We seek the biaxial strain in the (001) plane at which MgSc6CdC2 (Fm-3m) has a mean nearest-neighbour distance of 2.4924 Å (tolerance 0.0020 Å). The mean nearest-neighbour distance is calculated with PBE, using CP2K 2026.2. Only -1.5, 0, +1.5 and +3 % may be used as settings for the runs.

Starting at +1.5 %, the calculation gives 2.4870 Å. The current result is too low. Given that stretching a crystal usually moves its atoms apart, +3 % is the sensible next choice, and it yields 2.4932 Å. The result agrees with the target of 2.4924 Å within the tolerance, so no further runs are needed. Interpolation between the runs puts the exact value of 2.4924 Å at about +2.81 %.